Searching among crystals that contain aluminium for a crystal with a chosen maximum zone-centre phonon frequency without LO shift

The aim is to find which of 12 crystals that contain aluminium has a maximum zone-centre phonon frequency without LO shift of 467.1 cm⁻¹, within 20.0 cm⁻¹, calculating one candidate at a time with PBE+D3(BJ) in Quantum ESPRESSO.

Listed here is bulk modulus for the candidates, as found in earlier calculations.

| candidate | bulk modulus (GPa) |
|---|---|
| Al2PN (R3m) | 115 |
| AlBPN (R3m) | 172 |
| AlBAsN (P-6m2) | 81 |
| Al2Se2BrCl (Pmm2) | 30 |
| AlB2PN2 (Cm) | 80 |
| AlClO (Pmmn) | 48 |
| Al2SeS (R3m) | 32 |
| AlGaSeS (P3m1) | 33 |
| AlOF (Pmmn) | 68 |
| Al4SeS3 (P3m1) | 34 |
| AlBSbN (P-6m2) | 70 |
| AlIO (Pmmn) | 47 |

The choice of candidates draws on earlier results for crystals that contain aluminium, in which those with a higher bulk modulus mostly show a higher maximum zone-centre phonon frequency without LO shift.

For the first candidate, AlBSbN, the maximum zone-centre phonon frequency without LO shift comes out at 930.5 cm⁻¹.

Since the result is above the target, Al2Se2BrCl is chosen next for its lower bulk modulus of 30 GPa. Its result is 384.4 cm⁻¹.

From the last two results, a straight line points to a bulk modulus of about 36 GPa. Closest to that is Al4SeS3, with 34 GPa, which gives 490.8 cm⁻¹.

Since the result is too high, Al2SeS is chosen next for its lower bulk modulus of 32 GPa, and it gives 477.9 cm⁻¹.

With this result the crystal that was looked for has been found.